### Value of strain along [1-100] under uniaxial stress giving a required density for Si4Ge3Sn5 (P3m1)

At which strain along [1-100] under uniaxial stress does the density of Si4Ge3Sn5 (P3m1) reach 4.843 g/cm³, within 0.005 g/cm³? Calculations with PBEsol in GPAW answer this. Calculations can be run at -4.5, -3, -1.5 and 0 % only.

The first run, at −4.5 %, gives 4.949 g/cm³.
The current value is too high. It is known that stretching a crystal usually lowers its density. The next setting is therefore −1.5 %, giving 4.873 g/cm³.
A straight line through the last two runs reaches the target at about −0.3 %. The nearest available setting, 0 %, gives 4.840 g/cm³.
That is close enough to the target, so the search stops here.